We want to find, among 12 crystals that contain titanium, one whose effective hole mass is 0.648 mₑ to within 0.060 mₑ. Each candidate is calculated in turn with PBE in CP2K 2026.2. The crystal structures used here had been relaxed beforehand with LDA. From previous calculations we already know the band gap of each candidate. These values are listed here.

| candidate | structure | band gap (eV) |
|---|---|---|
| ZrTiMn2O6 | R3 | 1.3 |
| ZrTiSn2O6 | P4mm | 0.9 |
| Sr3Ti2PbO9 | P-3m1 | 2.7 |
| Sr3Ti2SnO9 | P-3m1 | 2.6 |
| ZrTiGe2O6 | P4mm | 1.4 |
| TiSi2O6 | C222 | 4.3 |
| ZrTiPb2O6 | P4/mmm | 1.5 |
| TiRuO3 | R3c | 0.3 |
| MgTiSnO5 | Cmc2_1 | 3.1 |
| Hf3TiSi2C6 | P31m | 0.6 |
| TiSi3O8 | R3m | 4.3 |
| Sr3HfTi2O9 | P-3m1 | 2.3 |

Among crystals that contain titanium, a larger band gap has mostly gone together with a larger effective hole mass in earlier results. We use this to choose the next candidate.

The first candidate is TiSi3O8, and its effective hole mass comes out as 1.453 mₑ.

Because the result is too high, we choose Sr3Ti2PbO9 next, whose band gap of 2.7 eV is smaller. Its value is 1.124 mₑ.

A linear estimate based on the last two results points to a band gap of about 0.4 eV. Among the candidates still open, TiRuO3 (0.3 eV) is nearest, giving 0.513 mₑ.

From a straight line through the previous two points, the target should correspond to a band gap near 0.8 eV. ZrTiSn2O6, with 0.9 eV, is the closest candidate left and comes out at 0.456 mₑ.

The result for ZrTiSn2O6 moved away from the target, against the rule of thumb, so the band gap is clearly not all that counts. The search continues. Because the result is too low, we choose ZrTiGe2O6 next, whose band gap of 1.4 eV is larger. Its value is 0.625 mₑ.

Since the result agrees with the target value, 0.648 mₑ, within the tolerance, this is the crystal we wanted.